Task: among 10 crystals that contain antimony, locate one whose minimum direct gap lies within 0.100 eV of 0.643 eV. Each candidate gets its own WC calculation in FLEUR. Before these calculations, another method, r2SCAN, relaxes the crystal structures.

Known beforehand for all candidates, the mean atomic mass is:

```
candidate	structure	mean atomic mass (u)
LiSbO3	R-3	35.34
ZnAlSbTe	R3m	85.43
CoSb3	Im-3	106.05
ScNiSb	half-Heusler	75.14
TiCoSb	half-Heusler	76.19
NbFeSb	half-Heusler	90.17
AlGa2Sb3	P3m1	88.62
Sr2YSbO6	Fm-3m	48.19
Rb2AgSbCl6	Fm-3m	61.33
Al3GaSb2As2	Pm	68.00
```

For crystals that contain antimony, earlier results link a higher mean atomic mass to a smaller minimum direct gap in most cases. That guides which candidate comes next.

First candidate: TiCoSb. Its minimum direct gap comes out at 1.760 eV.

Above target, so a higher mean atomic mass is next: NbFeSb (90.17 u) gives 1.192 eV.

Linear estimate: a mean atomic mass of about 103.68 u. Nearest remaining candidate: CoSb3 (106.05 u). Result: 0.178 eV.

The search stops here after three runs. The results so far and the search rule put the wanted mean atomic mass between 90.17 u and 106.05 u, but none of the untried candidates falls in that range. The closest result is 0.178 eV for CoSb3.